Which of 9 crystals that contain vanadium gives a maximum atomic spin moment of 1.2 μB? We accept results within 0.1 μB. Calculations use PBE in VASP, one candidate at a time. We already have mean nearest-neighbour distances for all candidates from earlier calculations. They are listed below.

```json
[
  {"candidate": "V4AlS8", "structure": "F-43m", "mean nearest-neighbour distance (Å)": 2.29},
  {"candidate": "Ca2V2O5", "structure": "Pbam", "mean nearest-neighbour distance (Å)": 2.03},
  {"candidate": "VO2", "structure": "fluorite", "mean nearest-neighbour distance (Å)": 2.06},
  {"candidate": "ErVO4", "structure": "I-4m2", "mean nearest-neighbour distance (Å)": 1.93},
  {"candidate": "VCdN2", "structure": "R-3m", "mean nearest-neighbour distance (Å)": 2.16},
  {"candidate": "TaV3O8", "structure": "Pmmm", "mean nearest-neighbour distance (Å)": 1.97},
  {"candidate": "V3CdN", "structure": "Pm-3m", "mean nearest-neighbour distance (Å)": 2.18},
  {"candidate": "VPO4", "structure": "Cmcm", "mean nearest-neighbour distance (Å)": 1.61},
  {"candidate": "NbVS4", "structure": "Cmmm", "mean nearest-neighbour distance (Å)": 2.37}
]
```

For crystals that contain vanadium, earlier results link mean nearest-neighbour distance and maximum atomic spin moment. As the mean nearest-neighbour distance rises, the maximum atomic spin moment usually falls. The choice follows that link.

The search begins with TaV3O8, which gives 1.4 μB.

Since the value is too high, we look for a larger mean nearest-neighbour distance. Ca2V2O5 has 2.03 Å. It gives 1.5 μB.

The result for Ca2V2O5 does not follow the trend. The mean nearest-neighbour distance is not the only thing that counts. Since the value is too high, we look for a larger mean nearest-neighbour distance. VCdN2 has 2.16 Å. It gives 0.9 μB.

A straight line through the last two results puts the target at a mean nearest-neighbour distance of about 2.10 Å. Of the remaining candidates, VO2 comes nearest (2.06 Å). It gives 1.1 μB.

The result is close enough to the target. So this crystal is the one we wanted.